## Using the pressure to bring the lattice parameter c of NbV2WSi8 (Pmmm) to a wanted value

Using UPET and PET-OMat-S, we search for the pressure at which NbV2WSi8 (Pmmm) reaches a lattice parameter c of 7.920 Å within 0.005 Å. Calculations are available only at the following settings: 0, 2, 4 and 8 GPa.

At 0 GPa, the first result is 7.944 Å.

Recall that pressure usually shortens the lattice parameters. The value so far being too high, the next run takes 4 GPa, and the result is 7.891 Å.

From a linear estimate based on the last two results, the target lies near 1.8 GPa. At 2 GPa, the closest setting, the result is 7.917 Å.

That value lies close enough to the target of 7.920 Å, and the search stops after three runs.

Below, the runs just described are set out in the order they were performed.

| pressure (GPa) | c (Å) |
|---|---|
| 0 | 7.944 |
| 4 | 7.891 |
| 2 | 7.917 |